Using r2SCAN in VASP, I searched for the shear strain between [100] and [001] at which Ba4Sn5PbO15 (P4/mmm) has a mean nearest-neighbour distance of 2.217 Å, within 0.001 Å. My runs can be set up at 0, +2.25, +4.5 and +6.75 % and nowhere else.

A first calculation at 0 % gives 2.229 Å. The first run was at an extreme setting and gave a value that was too high. Only settings on one side of it remain, so I continued with +4.5 %, which gives 2.217 Å. That result lies close enough to the target of 2.217 Å, and the search stops after two runs.